At which strain along [001] under uniaxial stress does the uniaxial stress of HfTiNb2N4 (P2/m) come to 3.438 GPa, within a tolerance of 0.400 GPa? Calculations with LAK, carried out in VASP, are used to answer this. Runs were possible at -1, -0.5, +0.5 and +1 % only, and the discussion below is confined to these settings.

A first run is made at -1 %, yielding -3.566 GPa. At -0.5 %, the calculation gives -1.783 GPa. This setting was selected because the preceding value was too low and because more stretching needs more tensile stress. From the last two runs, a linear estimate gives about +0.96 %. Of the available settings, +1 % lies closest, and it yields 3.460 GPa. The result agrees with the target of 3.438 GPa to within the tolerance, so no further runs are required.